**Search among crystals that contain oxygen for a given band gap**

Target: a band gap of 1.109 eV, within 0.070 eV, among 10 crystals that contain oxygen. Calculations run one candidate at a time, with WC in GPAW.

Each candidate and its formation energy, computed earlier:

```
candidate,formation energy (eV/atom)
YTaO4 (Cmmm),-3.20
Ti2SnPbO6 (P4mm),-2.35
SnSiO4 (P-4m2),-1.79
CdO (rock salt),-1.06
LuScO3 (P3m1),-3.52
BaTeO3 (P2_1/m),-2.00
CaZnO2 (R3m),-2.06
Li2NbVO6 (R3),-2.47
ScGa2InO6 (P-6m2),-2.26
MgTiO3 (cubic perovskite),-2.59
```

Earlier results for crystals that contain oxygen show that those with a higher formation energy mostly have a smaller band gap. This guides the choice.

1. YTaO4 is calculated first and gives 2.688 eV.
2. That is too high, so the next candidate should have a higher formation energy: CaZnO2, with -2.06 eV/atom, which gives 1.523 eV.
3. A linear estimate from the last two results points to a formation energy near -1.65 eV/atom. The closest remaining candidate is SnSiO4, at -1.79 eV/atom, which gives 1.460 eV.
4. The value lies above the target. A higher formation energy is called for, and CdO, at -1.06 eV/atom, gives 0.000 eV.

Nothing found after four runs. Going by the results and the search rule, the formation energy sought lies between -1.79 eV/atom and -1.06 eV/atom. No remaining candidate sits in that interval. The nearest result was that of SnSiO4, 1.460 eV.